We search for the strain along [100] under uniaxial stress that brings the transverse strain of NiWO4 (P2/c) to 0.335 %, within 0.070 %, using PBE calculations in VASP 6.6.1. Runs can be made at -2.4, -1.2, +1.2 and +2.4 % and at no other settings.

Starting at +2.4 %, the result is -0.690 %. Because a crystal that is stretched in one direction usually shrinks across it, a value that is too low points to the next setting, -1.2 %. It gives 0.352 %. This is within tolerance of the target, 0.335 %, and the search ends after two runs.